We look for a crystal with a lattice parameter a of 3.68 Å, within 0.03 Å, among 12 crystals of the CdI2 type, calculating one candidate after another with r2SCAN+rVV10 in the unnamed code. The candidates and their known values of mean atomic mass are these:

| candidate | mean atomic mass (u) |
|---|---|
| CoBr2 | 73 |
| CeO2 | 57 |
| TaS2 | 82 |
| HfS2 | 81 |
| SiO2 | 20 |
| SnSe2 | 92 |
| HfH2 | 60 |
| TiTe2 | 101 |
| SnS2 | 61 |
| PbI2 | 154 |
| TiS2 | 37 |
| ZrS2 | 52 |

Earlier results for crystals of the CdI2 type show that those with a higher mean atomic mass mostly have a larger lattice parameter a as well, which helps to guide the choice.

First up is CoBr2: its lattice parameter a comes out at 3.72 Å. Too high, so we turn to a lower mean atomic mass, choosing SnS2 (61 u), which gives 3.66 Å. This is the crystal being sought, so the search ends here.